Setting the band gap of C (P6_3/mmc) through the biaxial strain in the (0001) plane

The aim here is to find the biaxial strain in the (0001) plane that gives C (P6_3/mmc) a band gap of 3.81 eV within 0.01 eV. All calculations were done with revPBE+D3(BJ) in CP2K 2026.2. Only -0.8, 0, +0.8 and +1.6 % can be used as settings.

At 0 %, the first calculation yields 3.90 eV. Because the result is too high and a single point gives no direction, the next run was at +0.8 %. It yields 3.98 eV. A straight line through the last two runs reaches the target at about -0.90 %. The nearest available setting is -0.8 %, which gives 3.81 eV. The value is within the tolerance, so the search was complete after three runs.

The following table gives the complete sequence of runs described above.

| strain (%) | band gap (eV) |
|---|---|
| 0 | 3.90 |
| 0.8 | 3.98 |
| -0.8 | 3.81 |